## Reaching a set work function in Cu2As (P4/nmm) by changing the thickness of a film with (100) faces

The question is at which thickness of a film with (100) faces the work function of Cu2As (P4/nmm) reaches 4.942 eV, within 0.007 eV. We answer it with r2SCAN calculations in GPAW 26.7.0. Any run has to use one of 3.8, 5.6, 7.5 and 9.4 Å. Settings in between are not available.

The first calculation is at 5.6 Å, and it gives 4.962 eV.

Too high, and with a single point the direction is unclear. A second run at 3.8 Å gives 5.043 eV.

That step went the wrong way, so we try 7.5 Å, on the other side. It gives 4.940 eV.

The result matches 4.942 eV within the tolerance, which ends the search after three runs.